Which strain along [001] under uniaxial stress gives B8SbAsP6 (Amm2) a band gap of 1.349 eV, to within 0.020 eV? GFN1-xTB runs in tblite 0.8.0 settle this. The accessible settings are limited to -3.6, -2.4, -1.2 and 0 %.

At 0 % the first run gives 1.657 eV. Since the first run sat at one end of the range and came out too high, only the settings on the opposite side are left. -1.2 % is next and gives 1.536 eV.

The last two runs give a linear estimate of about -3.1 %. At -3.6 %, the nearest available setting, the result is 1.189 eV. A straight line through the last two runs reaches the target at about -2.5 %. The nearest available setting is -2.4 %, which gives 1.361 eV. This matches the target of 1.349 eV within the tolerance, so the search ends after four runs.